## Share of P replaced by As as a means of setting the density of AlP (zinc blende)

Calculations with LDA in GPAW 26.7.0 are used to locate the share of P replaced by As at which the density of AlP (zinc blende) reaches 2.91 g/cm³ to within 0.07 g/cm³. Runs are limited to 0, 25, 50, 75 and 100 %, and no intermediate settings are available.

Starting at 25 %, we obtain 2.77 g/cm³. This is too low, and a single run does not show which way to go, so a second run is made at 75 %. It gives 3.47 g/cm³.

The runs at 25 % and 75 % fall on either side of the target, so we continue at 50 %, between them, and find 3.13 g/cm³. No setting meets the tolerance. The target of 2.91 g/cm³ lies between the results for the neighbouring settings 25 % and 50 %, but neither is close enough. The closer of the two is 25 %, with 2.77 g/cm³, and a straight line between the two results reaches the target at about 35 %.

All runs mentioned in this section appear in the table that follows, arranged in the order of their execution.

```
share replaced (%)  density (g/cm³)
25                             2.77
75                             3.47
50                             3.13
```